Tuning the band gap of BAs (zinc blende) by uniaxial strain along y

The aim is to find the uniaxial strain along y at which the band gap of BAs (zinc blende) reaches 0.89 eV, within 0.03 eV. This is determined by calculations with PBEsol in the unnamed code. Runs are restricted to the settings 0, +0.87, +2.08 and +4.77 %.

The initial run is made at +4.77 % and gives 0.79 eV.
The value from the first run was too low, and that run already used an extreme setting. So the search can only go one way. +0.87 % comes next and gives 1.03 eV.
Drawing a straight line through the two latest results gives about +3.15 % for the target. The run is made at +2.08 %, the nearest available setting, and yields 0.95 eV.
The target value, 0.89 eV, falls between the results for +2.08 % and +4.77 %, which are neighbouring settings. Neither result lies within the tolerance, and the search therefore found no suitable setting. The setting +2.08 % comes closest, with 0.95 eV, and a linear estimate places the target near +3.09 %.

The following table gives all runs in order of execution.

<table>
<tr><th>strain (%)</th><th>band gap (eV)</th></tr>
<tr><td>4.77</td><td>0.79</td></tr>
<tr><td>0.87</td><td>1.03</td></tr>
<tr><td>2.08</td><td>0.95</td></tr>
</table>